Locating the biaxial strain in the (001) plane at which BP (zinc blende) attains a given mean nearest-neighbour distance

At what biaxial strain in the (001) plane does the mean nearest-neighbour distance of BP (zinc blende) reach 1.9674 Å, within 0.0020 Å? We answer this with PET-OMat-S calculations in UPET. Runs are limited to -2.4, -1.2, 0, +1.2 and +2.4 %, and no intermediate settings are available.

The initial calculation at -2.4 % yields 1.9436 Å.

So far the value is too low. It is known that stretching a crystal usually moves its atoms apart. The search therefore moves to -1.2 %, which gives 1.9559 Å.

A linear estimate from the last two results places the target near -0.1 %. We therefore run at 0 %, the closest available setting, and obtain 1.9684 Å.

This agrees with the target of 1.9674 Å within the tolerance, and the search ends after three runs.